Finding the biaxial strain in the (001) plane at which CaLi2GeO4 (I-42m) reaches a given volume per atom

Using PBE in CP2K, we search for the biaxial strain in the (001) plane at which the volume per atom of CaLi2GeO4 (I-42m) lies within 0.02 Å³ of 11.50 Å³. Only the settings 0, +1.5, +3 and +4.5 % are open to calculation, so the search proceeds over this list alone.

The first run, at 0 %, gives 11.43 Å³.

At this stage the value is too low. It is known that stretching a crystal usually gives it more volume, and so the setting +1.5 % should bring the value closer to the target. The run gives 11.50 Å³.

Since this is close enough to the target of 11.50 Å³, no further runs are needed.